## Finding the biaxial strain in the (010) plane that gives AlGa3O6 (Cm) a desired density

Suppose we need the density of AlGa3O6 (Cm) to be 5.34 g/cm³, within 0.01 g/cm³. Calculations with PET-OMAD-S in UPET 0.3.1 tell us which biaxial strain in the (010) plane achieves this. Calculations are available only at the following settings: -2.25, -1.5, -0.75 and 0 %.

At -2.25 %, the first run gives 5.51 g/cm³. The value so far is too high. Since stretching a crystal usually lowers its density, the next setting to try is -0.75 %, which gives 5.40 g/cm³. A straight line through the last two runs reaches the target at about +0.07 %. The nearest available setting is 0 %, which gives 5.34 g/cm³. That is close enough to the target of 5.34 g/cm³, and the search stops.